To find a crystal with a maximum zone-centre phonon frequency without LO shift of 186 cm⁻¹ (within 20 cm⁻¹) among 10 crystals of space group P-4m2, I ran SevenNet-l3i5 calculations in SevenNet 0.13.0, one candidate after another. The table below lists each candidate together with its mean atomic mass, known beforehand.

| candidate | mean atomic mass (u) |
|---|---|
| Ba3Hf3Al2As2 | 115.1 |
| ZrSnSe4 | 87.6 |
| Zr3HfS8 | 59.1 |
| Bi2TeCl2O | 105.4 |
| NbMnCo3Cu3 | 64.4 |
| Ga4BiSb3 | 106.6 |
| GaAlN2 | 31.2 |
| MgZnS2 | 38.5 |
| GaInN2 | 53.1 |
| Hf3NbS8 | 73.7 |

Within crystals of space group P-4m2, earlier results point to a lower maximum zone-centre phonon frequency without LO shift for those with a higher mean atomic mass in most cases, so I used that as a guide.

The search began with NbMnCo3Cu3, giving 242 cm⁻¹. With the result too high, I turned to Hf3NbS8, which has a higher mean atomic mass (73.7 u), and obtained 376 cm⁻¹. With Hf3NbS8 the search went backwards, despite the rule of thumb, so the mean atomic mass evidently isn't everything. Being above the target, this pointed towards a higher mean atomic mass, so I took Bi2TeCl2O next, with a mean atomic mass of 105.4 u, and got 213 cm⁻¹. A linear estimate from the last two points suggests a mean atomic mass of roughly 110.7 u. The closest remaining candidate is Ga4BiSb3 at 106.6 u, which gave 175 cm⁻¹. This crystal fits the target, so no further candidates needed checking.